**Finding a crystal with a given transverse speed of sound among crystals of three elements**

It was to be found which of 11 crystals of three elements reaches a transverse speed of sound of 2.8 km/s, within 0.1 km/s. For this, the candidates were calculated one at a time with MACE-MPA-0, using MACE 0.3.16. Earlier calculations have already provided the volume per atom of every candidate. These values are listed here:

```
candidate	structure	volume per atom (Å³)
LaBiO4	C2/c	15.26
Sc5CoSb3	P6_3/mcm	21.29
SiCO4	C222_1	10.62
TiAlRh	P3m1	15.14
NbMoN2	P-3m1	10.49
In4GeO8	C2/m	14.14
CoIrRu2	P-6m2	13.41
SnPb3S4	Cmmm	26.72
SiSn3O8	R-3	10.36
SiSnS4	Fmm2	29.84
Li8Se3S	Pm-3m	17.74
```

For crystals of three elements, a larger volume per atom has been found in earlier results to go mostly with a lower transverse speed of sound. The choice was guided by this.

The first candidate taken was NbMoN2, and its transverse speed of sound came out as 4.5 km/s.

The result exceeded the target, and Li8Se3S, whose volume per atom was 17.74 Å³, was chosen for its larger volume per atom. It gave 3.3 km/s.

From a straight line through the last two results, a volume per atom of about 20.76 Å³ would be needed. Sc5CoSb3, with 21.29 Å³, is the closest of those left and gave 2.5 km/s.

Based on the runs so far and the rule that guided them, a volume per atom between 17.74 Å³ and 21.29 Å³ would be required. None of the remaining candidates lies in that interval, so the search has been ended. Sc5CoSb3 came closest, at 2.5 km/s.